Among 12 aluminium vacancies, we looked for a defect formation energy of 9.23 eV to within 0.40 eV, calculating one candidate at a time with r2SCAN in VASP.

Values of maximum shift of a host atom for all candidates were available from earlier calculations:

| candidate | crystal structure | defect | max. shift of a host atom (Å) |
|---|---|---|---|
| ScAlO3 | R32 | Al vacancy, cell of 39 atoms | 0.3 |
| TiAlWC | P-6m2 | Al vacancy (next to 6 Al and 6 W), cell of 31 atoms | 0.0 |
| K2NaAlF6 | Fm-3m | Al vacancy, cell of 39 atoms | 0.4 |
| ScAl5N6 | R3 | Al vacancy (site 2 of 3), cell of 23 atoms | 0.3 |
| LuAl2 | cubic Laves | Al vacancy, cell of 23 atoms | 0.1 |
| Al3In2P5 | R3m | Al vacancy (site 1 of 3), cell of 29 atoms | 2.2 |
| TiAl | P4/mmm | Al vacancy, cell of 31 atoms | 0.0 |
| NbAlRu2 | Heusler | Al vacancy, cell of 31 atoms | 0.0 |
| Al4SbP3 | Cm | Al vacancy (site 4 of 4), cell of 31 atoms | 0.2 |
| AlGaO3 | R32 | Al vacancy, cell of 39 atoms | 0.3 |
| TaNb2Al12Mo | Pmmm | Al vacancy (site 6 of 6), cell of 31 atoms | 0.1 |
| Al2InBP4 | P3m1 | Al vacancy (site 2 of 2), cell of 31 atoms | 0.2 |

We used a trend from earlier results for aluminium vacancies: those with a larger maximum shift of a host atom mostly have a higher defect formation energy.

First calculated was the Al vacancy in LuAl2, with a defect formation energy of 2.22 eV. Since the result was too low, we chose the Al vacancy in K2NaAlF6, with a larger maximum shift of a host atom (0.4 Å). Its result was 17.91 eV. This was too high, so a crystal with a smaller maximum shift of a host atom came next: the Al vacancy in Al4SbP3, whose maximum shift of a host atom is 0.2 Å. It gave 4.88 eV. This was too low, so a crystal with a larger maximum shift of a host atom came next: the Al vacancy in ScAl5N6, whose maximum shift of a host atom is 0.3 Å. It gave 9.23 eV. So this was the crystal in question, found after four runs.